Which of 14 crystals of space group C222 has a formation energy of -2.629 eV/atom, within 0.100 eV/atom? We calculate the formation energy with PBE in SIESTA, one candidate at a time. Earlier calculations give the mean nearest-neighbour distance for every candidate, as shown in the following table.

| candidate | mean nearest-neighbour distance (Å) |
|---|---|
| W2MoSi6 | 2.578 |
| Hf2GeO6 | 1.847 |
| TaNbV2O8 | 1.990 |
| AlGaIn4As6 | 2.602 |
| La3ScSi4Ge4 | 2.663 |
| ZnCdHg8S10 | 2.517 |
| AlIn4SbAs6 | 2.628 |
| Ti8CN3 | 2.069 |
| ZrTaW2Si8 | 2.545 |
| LaSc3Si4Ge4 | 2.582 |
| CuAuSn8 | 2.836 |
| Ta2VSi6 | 2.539 |
| ZrTiV2Si8 | 2.532 |
| Si2Ge3Pb | 2.513 |

Among crystals of space group C222, earlier results suggest that the formation energy is mostly higher when the mean nearest-neighbour distance is larger. The search makes use of this trend. The first candidate is LaSc3Si4Ge4, with a formation energy of -0.404 eV/atom. Since the result is above the target, we look for a smaller mean nearest-neighbour distance. Hf2GeO6, at 1.847 Å, gives -2.697 eV/atom. This crystal is the one we were looking for, so the search ends after two runs.